Our question is which of 9 crystals of space group P-3m1 has a formation energy equal to -0.47 eV/atom, within a tolerance of 0.10 eV/atom. We answer it by calculating one candidate at a time, with SevenNet-0 in SevenNet.

The following table gives the mean nearest-neighbour distance for every candidate. These values were obtained in earlier calculations.

```
candidate  mean nearest-neighbour distance (Å)
Li2Mg3Au                                 2.848
Al2GaF9                                  1.830
Ti4Fe2CN                                 2.222
Co2PdSi6                                 2.297
ZrHfW2N4                                 2.215
Cu2Pt3                                   2.539
LaGa2BiO6                                2.040
Co2Rh                                    2.474
HfGeO4                                   1.815
```

Earlier results for crystals of space group P-3m1 show that those with a larger mean nearest-neighbour distance mostly have a higher formation energy. We use this trend to guide our choice.

We begin with LaGa2BiO6. Its formation energy comes out as -2.06 eV/atom.

This is too low, so we next choose a crystal with a larger mean nearest-neighbour distance: Co2Rh, whose mean nearest-neighbour distance is 2.474 Å. It gives 0.05 eV/atom.

From a straight line through the last two results we estimate a mean nearest-neighbour distance of about 2.367 Å. The best match among the remaining crystals is Co2PdSi6 (2.297 Å), for which we find -0.42 eV/atom.

Its value matches the target of -0.47 eV/atom within the tolerance, so this crystal is the one we sought.